Selection among crystals of space group P3m1 by Young's modulus

To identify which of 14 crystals of space group P3m1 has a Young's modulus of 65 GPa within 10 GPa, we compute the Young's modulus of individual candidates sequentially with PET-OMAD-S in UPET. The following table gives the mean nearest-neighbour distance of the candidates, taken from previous calculations.

| candidate | mean nearest-neighbour distance (Å) |
|---|---|
| Zn5CdS6 | 2.3337 |
| MgCdSeS | 2.5159 |
| ZrTa3Al2C2 | 2.3484 |
| Zn2BeS3 | 2.2034 |
| Zn3CdSe4 | 2.4618 |
| Ga3SbAsP | 2.4327 |
| Ge2SnPb3 | 2.7619 |
| AlGaInAs3 | 2.4876 |
| Al2InSbP2 | 2.4678 |
| GaInP2 | 2.4080 |
| Ta2NbCN2 | 2.2084 |
| Ge5Sn7 | 2.6338 |
| InCuAu2Sn | 2.6994 |
| Al2InB3N6 | 1.6697 |

Among crystals of space group P3m1, previous calculations indicate that a larger mean nearest-neighbour distance generally accompanies a lower Young's modulus, and the selection is made accordingly. We begin with Zn2BeS3, for which the Young's modulus comes out as 101 GPa. This result is too high, so a crystal with a larger mean nearest-neighbour distance is chosen next: Zn5CdS6, with a mean nearest-neighbour distance of 2.3337 Å. It gives 78 GPa. A linear estimate from the two most recent results suggests a mean nearest-neighbour distance of approximately 2.4073 Å. The nearest remaining candidate is GaInP2, with 2.4080 Å, which yields 89 GPa. The result for GaInP2 moved away from the target, contrary to the rule of thumb, indicating that the mean nearest-neighbour distance is not the only factor. The search continues. With the result too high, Al2InSbP2 is selected for its larger mean nearest-neighbour distance (2.4678 Å). Its calculated value is 71 GPa. Its result meets the target of 65 GPa, so this is the crystal that was looked for.